## Cu2P2O7 (C2/m): setting the lattice parameter b by pressure

For Cu2P2O7 (C2/m), runs with SevenNet-l3i5 in SevenNet search for the pressure that brings the lattice parameter b to 8.109 Å, within 0.010 Å. At settings other than 0, 3, 6 and 12 GPa, no runs can be done.

Starting at 0 GPa yields 8.222 Å. So far the result is too high. Because pressure usually shortens the lattice parameters, the search turns to 3 GPa. The run there gives 8.162 Å. From the last two results, a straight line suggests roughly 5.7 GPa. The nearest choice is 6 GPa, which gives 8.110 Å. This falls within the tolerance, so the search for 8.109 Å ends with three runs.

Below, the runs appear in the sequence in which they were carried out.

| pressure (GPa) | b (Å) |
|---|---|
| 0 | 8.222 |
| 3 | 8.162 |
| 6 | 8.110 |